### Selection of a crystal by volume per atom among crystals that contain zinc

The task is to find which of 16 crystals that contain zinc has a volume per atom of 8.577 Å³, within 0.800 Å³. The volume per atom is calculated for one candidate at a time with PBEsol+U in VASP.

Candidates and their known mean atomic masses:

```
candidate,structure,mean atomic mass (u)
ZnCd2Br4F2,P4/mmm,72.0
Mg2ZnHgTe3S,Cm,91.2
Ba3ZnP2O,P4/mmm,79.3
Mg2ZnHgTeS3,Cm,67.3
ZnCd2Br4F2,I4/mmm,72.0
ScZnGaO4,R3m,34.9
HfZnCu2S4,I-42m,62.4
ZnSnAsP,I2_12_12_1,72.5
LiZnAs,half-Heusler,49.1
ZnCdO2,P4/mmm,52.4
HgZnTe2,P-4m2,130.3
ZnSiO3,Imm2,28.3
ZnCu2SiSe2S2,C2,55.3
LuZn3As2P,P-6m2,78.8
Mg2ZnHgS4,I-42m,55.4
MgZnRh4O8,F-43m,45.0
```

Earlier results show that volumes per atom of crystals that contain zinc mostly rise with their mean atomic masses. The choice of candidates follows this.

For HgZnTe2, the first candidate, the calculated volume per atom is 30.914 Å³.

Above target. Next is Mg2ZnHgS4, with a lower mean atomic mass (55.4 u). Result: 22.125 Å³.

Too high. Moving to a lower mean atomic mass, the next run is ZnSiO3 (mean atomic mass 28.3 u), with a result of 8.484 Å³.

The result matches the target, which identifies this crystal as the one sought and ends the search.